### TiTaV2C4 (P2/c): adjusting the biaxial strain in the (100) plane to obtain a set density

Using PBE in the unnamed code, we searched for the biaxial strain in the (100) plane at which the density of TiTaV2C4 (P2/c) came to 8.056 g/cm³, within 0.020 g/cm³. For this question, the available settings were -1.5, -0.75, 0, +0.75 and +1.5 %, and each run used one of these values.

I started at 0 %, which gave 7.981 g/cm³. At this point the value was too low. From physics, stretching a crystal usually lowers its density. Following this, -1.5 % was run next and gave 8.150 g/cm³.

A linear estimate based on the last two runs gave about -0.67 %. The run at the nearest available setting, -0.75 %, gave 8.065 g/cm³. This result was close enough to the target of 8.056 g/cm³, and the search was stopped after three runs.